## Matching a required shear modulus within crystals that contain boron

The search covers 8 crystals that contain boron. Shear modulus is calculated successively with PBE+D3 in CP2K 2026.2 until a value within 4.0 GPa of 83.2 GPa is found.

Values of the volume per atom, known from earlier calculations, are:

\begin{tabular}{lrr}
\hline
candidate & structure & volume per atom (Å³) \\
\hline
AlBAs2 & P-4m2 & 18.277 \\
B4SbAs3 & P-43m & 14.869 \\
BP & R-3m & 11.617 \\
In2BP3 & I-4m2 & 20.523 \\
BAs & zinc blende & 13.784 \\
GaBSbAs & R3m & 20.904 \\
AlBAsN & P-6m2 & 15.776 \\
AlBSbN & P-6m2 & 18.126 \\
\hline
\end{tabular}

The choice of the next candidate follows a trend seen in earlier results for crystals that contain boron: a larger volume per atom mostly comes with a lower shear modulus. The first candidate is AlBSbN. Its shear modulus is 30.7 GPa. Since the value is below the target, B4SbAs3 is chosen for its smaller volume per atom (14.869 Å³). Result: 112.4 GPa. A straight line through the last two results puts the target at a volume per atom of about 16.033 Å³. Of the candidates left, AlBAsN comes nearest, at 15.776 Å³, and it gives 42.9 GPa. Status: no match. Expected volume per atom range, from the results so far and the search rule: 14.869 Å³ to 15.776 Å³. Untried candidates in that range: none. Closest result: B4SbAs3, with 112.4 GPa.